The task is to find the pressure at which the mean nearest-neighbour distance of CrB (I4_1/amd) reaches 1.944 Å, to within 0.001 Å. Calculations with PBEsol in Quantum ESPRESSO are used to answer it. For this study, calculations are possible at 0, 5, 10 and 15 GPa and at no other setting.

Starting at 0 GPa, the value obtained is 1.953 Å. With the current result too high, the search moves to 10 GPa, because pressure usually brings the atoms closer together. The new value is 1.935 Å. A straight line through the last two runs suggests 5.0 GPa. The nearest setting that can be used is 5 GPa, giving 1.944 Å. The value falls within tolerance, which concludes the search after three runs.

A complete record of the runs, in order of execution, is given in the table below.

| pressure (GPa) | mean nearest-neighbour distance (Å) |
|---|---|
| 0 | 1.953 |
| 10 | 1.935 |
| 5 | 1.944 |